Finding the pressure that gives Si3N4 (I-43d) the wanted change in volume per atom

Goal: the pressure that brings the change in volume per atom of Si3N4 (I-43d) to -3.5 %, within 0.2 %. Each run is a calculation with PBE in VASP 6.6.1. For reference, the settings that can be run are 5, 10, 15 and 20 GPa. Values in between cannot be computed directly.

Starting at 20 GPa, the calculation gives -6.8 %. Only one direction is open now. The first run used the setting at the edge of the range and fell short, so the next run uses 15 GPa. Its result is -5.3 %.

The straight line through the two latest points crosses the target at roughly 9.0 GPa. At 10 GPa, the nearest setting, the value is -3.6 %. This meets the target of -3.5 % within the tolerance, which ends the search.